Using optB88-vdW in SIESTA 5.4.2, we vary the biaxial strain in the (100) plane for Zn2GaCuTe4 (I-42m) until its in-plane stress comes to −1.1 GPa, within 0.1 GPa. Only the settings -1.6, -0.8, +0.8 and +1.6 % are available for runs.

Starting at +0.8 %, we get 0.5 GPa. The current result is too high. We know that more stretching needs more tensile stress, so we move to −0.8 %, and the value there is −0.5 GPa. A linear estimate from the last two runs puts the target near −1.76 %. We run at −1.6 %, the closest setting available, and get −1.1 GPa. This result is close enough to −1.1 GPa, so we stop here.